Band gap across a set of crystals that contain aluminium

The aim is to find, among 10 crystals that contain aluminium, one with a band gap of 2.67 eV within 0.10 eV. Candidates are calculated one after the other with AM05 in SIESTA 5.4.2. The crystal structures were relaxed beforehand with PBE.

For all candidates, the mean atomic mass is known in advance:

| candidate | structure | mean atomic mass (u) |
|---|---|---|
| Y2AlGe2Sn | C2/m | 78.1 |
| Sc3Al2BN6 | P3m1 | 23.6 |
| TiAl2Co2W | Imm2 | 67.3 |
| AlAuO2 | P6_3/mmc | 64.0 |
| ScAlN2 | Pmn2_1 | 25.0 |
| LaLuAl2O6 | P-3m1 | 46.4 |
| Al2CuAg | R3m | 56.3 |
| AlH3 | R-3c | 7.5 |
| AlCu | C2/m | 45.3 |
| YAl4Ga2InO12 | R3 | 32.2 |

Among crystals that contain aluminium, a higher mean atomic mass has mostly gone with a smaller band gap in earlier results, and the search uses this as a guide.

1. A first calculation for TiAl2Co2W gives 0.00 eV.
2. This lies below the target. With its lower mean atomic mass of 23.6 u, Sc3Al2BN6 is calculated next and gives 2.67 eV.

This crystal satisfies the tolerance and is the one looked for, and the search concludes after two runs.